# Setting the volume per atom of Cu (hcp) through the biaxial strain in the (0001) plane

Target: a volume per atom of 12.4 Å³ for Cu (hcp), within 0.1 Å³. The setting varied is biaxial strain in the (0001) plane, and each run is carried out with ADP in LAMMPS 22 Jul 2025. Calculations can be carried out only at 0, +1.5, +3 and +4.5 %, so any answer is restricted to these settings.

At 0 %, the initial run yields 11.8 Å³.

Because stretching a crystal usually gives it more volume and the current value is too low, the workflow selects +1.5 % as the next setting. It returns 12.0 Å³.

A linear estimate from the last two results puts the target at roughly +4.5 %, so the next run is at +4.5 %. It gives 12.4 Å³.

That is within the tolerance of the target value, and no further runs are needed.